The task is to find the share of S replaced by Se at which ZnS (zinc blende) has a band gap of 1.381 eV, within 0.050 eV. I use PBE+D3(BJ)+SOC in GPAW for the calculations. I took crystal structures that had already been relaxed with LDA. Keep in mind that the calculations cover just 0, 25, 50, 75 and 100 %. Values in between were not computed.

The first calculation is at 75 %. It gives 1.535 eV.

I am above the target and do not yet know in which direction to go. At 100 % I get 1.360 eV.

This is within the tolerance of the target, so I stop here after two runs.

Exactly 1.381 eV would lie at about 97.0 %, interpolating between the runs.